At which biaxial strain in the (010) plane does the mean nearest-neighbour distance of Zn3HgSe2S2 (Amm2) come to 2.4072 Å, within 0.0010 Å? Calculations with PBEsol in VASP answer this. Only the settings -1, 0, +1 and +2 % can be used for the calculations.

The search begins at 0 %. The result is 2.3902 Å.

With the result too low, the choice of the next setting follows from the fact that stretching a crystal usually moves its atoms apart. Running +1 % gives 2.3984 Å.

The straight line through the last two points crosses the target at about +2.1 %. Running at +2 %, the closest available setting, gives 2.4074 Å.

With this result inside the tolerance, the search for 2.4072 Å is complete after three runs.

The table below lists every run described above, in the order in which they were carried out.

| strain (%) | mean nearest-neighbour distance (Å) |
|---|---|
| 0 | 2.3902 |
| 1 | 2.3984 |
| 2 | 2.4074 |